Screening crystals that contain oxygen by their Young's modulus

The task is to find, among 13 crystals that contain oxygen, a crystal whose Young's modulus is 94 GPa, allowing a deviation of 7 GPa. We calculate the candidates one after another with MACE-MPA-0 in MACE 0.3.16. For each candidate, the volume per atom is known from earlier calculations and is shown below.

```
candidate	structure	volume per atom (Å³)
LiLa3Au2O6	C2/m	19.20
Li2Mg2Pb2O5	P-3m1	12.29
AlIn2BO6	R32	11.71
LuTiTeO6	P312	12.65
Ba2LaTi3O8	P4/mmm	13.67
ZrHf3C3O	Pmmm	12.46
Mg5ZnO6	P4/mmm	9.75
NaSbO2	C2/c	16.08
La2AlFeO6	P4/mmm	11.67
LaLuTa2O8	C2	12.99
LaNbO4	P2/c	14.14
CeYO3	P3m1	14.67
BaSrAs4O12	P2/m	13.56
```

For crystals that contain oxygen, earlier results suggest a simple rule: where the volume per atom is larger, the Young's modulus is mostly lower. We let this rule guide the search. We begin with Li2Mg2Pb2O5. Its Young's modulus comes out as 116 GPa. Because this is too high, the next run is for LaLuTa2O8, a crystal with a larger volume per atom (12.99 Å³). It yields 159 GPa. The result for LaLuTa2O8 has moved away from the target, contrary to the rule of thumb. This shows that the volume per atom is not the only factor that matters. Since the value is too high, the next candidate should have a larger volume per atom. We take CeYO3 (14.67 Å³) and find 96 GPa. Its value matches the target of 94 GPa within the tolerance, so this crystal is the one we sought.